This page records a search among 10 crystals of space group I-4m2 that contain silver for a Fermi velocity of 9.963 ×10⁵ m/s, within 0.300 ×10⁵ m/s. Each candidate is calculated in turn with PBEsol in VASP.

For reference, volume per atom is listed below for all candidates, taken from calculations made earlier.

```
candidate  volume per atom (Å³)
InAgAu2                    17.8
TiGaAgRu                   14.7
TlAgS2                     21.3
Cu2AgRu                    13.3
Cu2AgIr                    13.5
TiAlAgRu                   14.8
InCuAg2                    16.4
AlCuAg2                    14.8
TiAl2Ag                    16.0
NiCu2Ag                    12.4
```

Among crystals of space group I-4m2 that contain silver, a larger volume per atom has mostly been found together with a higher Fermi velocity in earlier results. The choice of the next candidate was guided by this.

First, Cu2AgRu is tried, giving 1.732 ×10⁵ m/s. The value lies below the target, and a candidate with a larger volume per atom is taken: InAgAu2 (17.8 Å³), which gives 10.937 ×10⁵ m/s. Fitting a straight line to the last two results gives a volume per atom of about 17.3 Å³. So InCuAg2 is next, at 16.4 Å³. Its result is 12.192 ×10⁵ m/s. The result for InCuAg2 moved away from the target, against the rule of thumb, so the volume per atom is not all that counts. The search is continued. With the result above the target, AlCuAg2 is calculated next, as its volume per atom of 14.8 Å³ is smaller. This yields 10.060 ×10⁵ m/s. This crystal is therefore the one that was sought, and the search ends after four runs.